I look among 13 crystals that contain gallium for one with a band gap of 1.86 eV, within 0.09 eV. Each candidate is calculated separately with r2SCAN in VASP. I took crystal structures that had already been relaxed with PBEsol. Below is the mean atomic mass of all candidates, known before the search.

| candidate | mean atomic mass (u) |
|---|---|
| Sc2GaInN4 (R-3m) | 41 |
| Ga3InN4 (P-4m2) | 48 |
| Al3Ga3In2N8 (Pm) | 39 |
| AlGaIn2As3P (Pm) | 73 |
| GaCdSe2Br (P2/m) | 84 |
| GaIn2P3 (Cm) | 65 |
| AlGa2InAs4 (I-42m) | 73 |
| Al2GaInSb4 (Cm) | 91 |
| Ga2In6Te6SeS (P1) | 107 |
| AlGaMo6 (Pm-3) | 84 |
| AlGaO3 (R32) | 29 |
| Al3GaAs3P (Pm) | 51 |
| Y3AlGaN5 (Cm) | 43 |

Among crystals that contain gallium, earlier results show that a higher mean atomic mass mostly comes with a smaller band gap. So I use the mean atomic mass to decide which candidate to try.

The first candidate is AlGaO3, and its band gap comes out as 4.84 eV. This is too high, so I take a crystal with a higher mean atomic mass next: GaCdSe2Br, whose mean atomic mass is 84 u. It gives 0.49 eV. A straight line through the last two results puts the target at a mean atomic mass of about 67 u. Of the candidates left, GaIn2P3 comes nearest (65 u), and it gives 1.26 eV. The last two results, joined by a straight line, point to a mean atomic mass of about 50 u. I pick Al3GaAs3P, the nearest remaining candidate with 51 u, which gives 1.62 eV. Too low. The next candidate should have a lower mean atomic mass, so I pick Ga3InN4 (48 u), which gives 1.26 eV. The result for Ga3InN4 moved away from the target, against the rule of thumb, so mean atomic mass is not all that counts. I continue the search. Since the value is too low, I move to Al3Ga3In2N8, whose mean atomic mass is lower at 39 u. The result is 1.90 eV. It matches the target of 1.86 eV within the tolerance, so this is the crystal I was looking for.